**BeO (P4_2/mnm): the biaxial strain in the (110) plane required for a prescribed maximum zone-centre phonon frequency without LO shift**

For BeO (P4_2/mnm), we searched for the biaxial strain in the (110) plane yielding a maximum zone-centre phonon frequency without LO shift of 955.41 cm⁻¹ within 3.00 cm⁻¹, with each run calculated at the r2SCAN level in the unnamed code. Runs can be carried out only at 0, +1.5, +3 and +4.5 %, with no intermediate settings.

The search starts at 0 % with a result of 996.33 cm⁻¹.

With the first run placed at one end of the range of settings and its result too high, all remaining candidates lie on a single side. Among them, +3 % comes next, and it gives 954.29 cm⁻¹. This value is within the tolerance, so the search ends after two runs.